**Locating the share of Se replaced by S that yields a desired lattice parameter a for MoTeSe (single layer)**

At which share of Se replaced by S does the lattice parameter a of MoTeSe (single layer) reach 3.35 Å, within 0.01 Å? We answer this with PET-OMat-S calculations in UPET. Only the settings 0, 25, 50, 75 and 100 % are admissible for the calculations.

Starting from 50 %, the calculation gives 3.39 Å. Too high, but a single point leaves the direction open, so a second run follows at 0 %. It yields 3.44 Å. The last two results, joined by a straight line, meet the target at roughly 90 %. At 100 %, the nearest setting, the calculation yields 3.35 Å. No further adjustment is required, as this result meets the tolerance.